Our goal here is a volume per atom of 17.382 Å³ for LaIrSi3 (I4mm), within 0.030 Å³. We vary the biaxial strain in the (001) plane and calculate each setting with LDA in VASP 6.6.1. The settings we can actually compute are -3, -2, -1 and 0 %, and that is the full list.

At 0 %, our first calculation gives 17.592 Å³.

Right now we are too high. Here the physics helps: stretching a crystal usually gives it more volume. That points us to -2 %, which gives 17.164 Å³.

We take a linear estimate through the last two runs: about -1.0 %. The nearest available setting, -1 %, gives 17.379 Å³.

That falls inside the tolerance around the target, and we are done after three runs.